We screen 15 crystals of space group P3m1 for a maximum zone-centre phonon frequency without LO shift of 190.10 cm⁻¹, with a tolerance of 20.00 cm⁻¹. Each calculation uses SevenNet-l3i5 in SevenNet and treats a single candidate. For each candidate, the bulk modulus is known from previous calculations. These values are shown below.

| candidate | bulk modulus (GPa) |
|---|---|
| In2SbP | 42.95 |
| Al3AsP2 | 80.59 |
| Si5GeSnC5 | 162.58 |
| TiCr4CN4 | 340.33 |
| ZrHfTaN3 | 268.06 |
| Al2GaB3N6 | 223.26 |
| Fe3Co10Pd | 149.42 |
| CaZnCd2O4 | 93.73 |
| Si7Ge4PbC4 | 78.57 |
| HfTiC2 | 184.05 |
| Co2NiRh | 225.95 |
| In2TlP3 | 50.48 |
| GaB2SbP2 | 88.28 |
| SiSnC2 | 176.84 |
| GaInBiAs | 37.35 |

Earlier results for crystals of space group P3m1 show that a higher bulk modulus mostly goes with a higher maximum zone-centre phonon frequency without LO shift. This trend guides the choice of candidates.

The first candidate is TiCr4CN4. Its maximum zone-centre phonon frequency without LO shift comes out as 812.54 cm⁻¹. The value lies above the target, so we move to a lower bulk modulus. Fe3Co10Pd has 149.42 GPa and gives 416.42 cm⁻¹. A straight line through the last two results puts the target at a bulk modulus of about 40.35 GPa. Among the remaining candidates, In2SbP comes nearest, at 42.95 GPa. It gives 297.78 cm⁻¹. This exceeds the target. The next candidate has a lower bulk modulus. We choose GaInBiAs, with 37.35 GPa, which yields 188.51 cm⁻¹. This lies within the tolerance, so this crystal is the one looked for.